We search for the thickness of a film with (110) faces that brings the net spin moment per atom of TiCo (CsCl type) to 0.035 μB, within 0.008 μB, using PBE calculations in Quantum ESPRESSO 7.5. Only the settings 4.2, 6.3, 8.4 and 10.5 Å are accessible to the calculations.

We start at 4.2 Å and obtain 0.000 μB.
With the value of the first run too low at the extreme setting, the search can proceed in one direction only. It continues with 6.3 Å, giving 0.031 μB.
This is within tolerance of the target, 0.035 μB, and the search ends after two runs.